Calculations with PBE in VASP were run one candidate at a time to find which of 13 zirconium-doped crystals gives a change in volume per atom of 2.27 % within 0.09 %.

The distance to the site's neighbours of each candidate was already known from earlier calculations and is listed below.

| candidate | crystal structure | defect | mean distance to neighbours (Å) |
|---|---|---|---|
| Ti4Si7Ge | C2 | Zr-doped, cell of 24 atoms | 2.9093 |
| HfTi2NbN4 | P3m1 | Zr-doped, cell of 32 atoms | 2.2225 |
| NbNiSi | half-Heusler | Zr-doped, cell of 24 atoms | 2.5039 |
| Y3Sc2In3N8 | Pm | Zr-doped, cell of 32 atoms | 2.1347 |
| YSc2Al2N5 | R3m | Zr-doped, cell of 40 atoms | 2.2290 |
| La2O3 | P-3m1 | Zr-doped, cell of 30 atoms | 2.2812 |
| Al2O3 | C2/m | Zr-doped, cell of 30 atoms | 2.0522 |
| CaSc2SnO6 | R3 | Zr-doped, cell of 40 atoms | 2.1335 |
| Ta3Sn | Pm-3n | Zr-doped, cell of 32 atoms | 3.1281 |
| BaSrTi2O6 | Imm2 | Zr-doped, cell of 40 atoms | 2.0927 |
| HfTi3Si4 | Pm | Zr-doped, cell of 32 atoms | 2.7142 |
| Ti3CN2 | P-3m1 | Zr-doped, cell of 24 atoms | 2.1977 |
| Ta2O5 | Cmmm | Zr-doped, cell of 28 atoms | 2.0999 |

Previous results for zirconium-doped crystals had shown that a larger distance to the site's neighbours was mostly accompanied by a smaller change in volume per atom, and the next pick was based on this.

The search started with Zr-doped YSc2Al2N5, which gave 0.12 %.

Too low. The next candidate, Zr-doped BaSrTi2O6, had a smaller distance to the site's neighbours (2.0927 Å) and gave 2.23 %.

This crystal matched the requirement, and the search ended after two runs.